The task: find the share of Si replaced by Ge at which Ta2PtWSi4 (Pm) has a mean nearest-neighbour distance of 2.5925 Å, give or take 0.0040 Å. Calculations with PBE, run in GPAW 26.7.0, will answer it. For this question, the allowed settings are 0, 25, 50, 75 and 100 %. A run at any other setting is not possible.

Our first try is at 25 %, and it gives 2.5224 Å. That is too low. With only one run, we do not yet know which way to go, so a second run is made at 0 %. It gives 2.5073 Å. Because the last step took us away from the target, the next setting is 50 %, on the opposite side, giving 2.5398 Å. We are moving the right way but have not arrived. A run further on, at 75 %, gives 2.5453 Å. Since the last step helped but did not go far enough, we continue to 100 %, which yields 2.5904 Å. Here the result matches the target of 2.5925 Å within the tolerance, and the search ends.